### Finding the biaxial strain in the (001) plane at which YSc2InN4 (I-4m2) reaches the wanted density

The question here is at which biaxial strain in the (001) plane the density of YSc2InN4 (I-4m2) reaches 5.76 g/cm³, within 0.01 g/cm³. I answered it with PBE calculations in VASP. Keep in mind that we can run it at -2, -1, 0, +1 and +2 %, and at no other setting.

The first run, at 0 %, gave 5.68 g/cm³.

Up to now the value is too low. It is known that stretching a crystal usually lowers its density. Following that, the search moves on to -1 %, where the result is 5.75 g/cm³.

That meets the target within the tolerance, so there was no need to go further. In all, the search used two runs.